**Which of the crystals of space group Cm comes closest to a target minimum direct gap**

To find a crystal among 10 crystals of space group Cm with a minimum direct gap of 1.769 eV (within 0.100 eV), I calculated candidates one at a time using HSE06@PBE in GPAW. The crystal structures had been relaxed with PBEsol before these calculations. The mean atomic mass is already known for every candidate, as listed below.

| candidate | mean atomic mass (u) |
|---|---|
| AlGa4As4P | 63.65 |
| HfCdO3 | 67.78 |
| LaBi3O8 | 74.49 |
| CaMg2CdS4 | 41.17 |
| Cd7HgSe8 | 101.20 |
| Al2Ga3InSb6 | 92.38 |
| Cd4Te2SeS | 101.98 |
| Na3TaNb2O9 | 38.65 |
| Zn3SnO4 | 47.36 |
| AlB5As2P4 | 29.56 |

To pick the next candidate, it helps that earlier results for crystals of space group Cm show the minimum direct gap mostly falling as the mean atomic mass rises: a higher mean atomic mass tends to mean a smaller minimum direct gap. Starting with Zn3SnO4, the result is 2.269 eV. With the last result too high, AlGa4As4P follows (mean atomic mass 63.65 u, which is higher), and it gives 1.814 eV. Close enough: this is the crystal that was wanted.